Among 12 crystals that contain cobalt, we look for one whose formation energy lies within 0.06 eV/atom of -0.87 eV/atom. The calculations use SIESTA 5.4.2 at the WC level, one candidate at a time. Below, the candidates are listed together with their mean atomic mass, which is known beforehand.

```
candidate           mean atomic mass (u)
Cd2CoNiSb8 (P-1)                     110
CoCuAgSn (F-43m)                      87
CoPd (P4/mmm)                         83
CoGe2 (I4/mcm)                        68
Zn4CdCoO6 (R3)                        44
Co3Bi2P2 (C2/m)                       94
Sr2CoNiO5 (P4/mmm)                    41
TiCoSi (Pnma)                         45
FeCo3 (Cmmm)                          58
CoCu5Ag2 (P3m1)                       74
CoNiGe4 (R-3m)                        68
CoCu2SnS4 (Fmm2)                      54
```

The search draws on a trend seen in earlier results for crystals that contain cobalt, where a higher mean atomic mass mostly comes with a higher formation energy.

The first candidate is CoNiGe4, with a calculated formation energy of -0.16 eV/atom.

As the value exceeds the target, a crystal with a lower mean atomic mass is chosen next. This is Zn4CdCoO6, at 44 u, and the result is -1.37 eV/atom.

Drawing a straight line through the two most recent results points to a mean atomic mass near 54 u. We therefore try CoCu2SnS4 (54 u) and obtain -0.32 eV/atom.

Linear estimate for the mean atomic mass at the target: about 49 u. Nearest remaining candidate: TiCoSi, at 45 u, giving -0.88 eV/atom.

As this falls within the tolerance, the search ends with this crystal after four runs.